PBEsol calculations in the unnamed plane-wave code are run on 10 crystals that contain cobalt, one at a time, until one shows a density of 9.386 g/cm³ within 0.200 g/cm³. The mean atomic mass of each candidate is already known:

```
candidate    structure  mean atomic mass (u)
Co3Ru2Si5       P4/mmm                 51.94
Nb2CoNi2Si4       P3m1                 52.72
Co3Pt4Sn4         P3m1                130.18
TiCoSi           P-62m                 44.96
Fe3CoNi4Pd4       Pmm2                 73.91
ZrCoF6           Fm-3m                 33.02
CoNi6Pt         P4/mmm                 75.77
Co3Ni3Cu2        P-4m2                 60.00
CoSb6S2          P-62m                 94.85
SrYCoO4           Cmcm                 42.78
```

Among crystals that contain cobalt, a higher mean atomic mass has mostly gone with a higher density in earlier results, and the search uses this. The search starts with Nb2CoNi2Si4, which yields 6.110 g/cm³. This is too low, so the next candidate has a higher mean atomic mass: Fe3CoNi4Pd4, at 73.91 u. It gives 10.088 g/cm³. To bring the value down, the next choice has a lower mean atomic mass: Co3Ni3Cu2, with 60.00 u, giving 9.372 g/cm³. This is the crystal the search was looking for. It took three runs.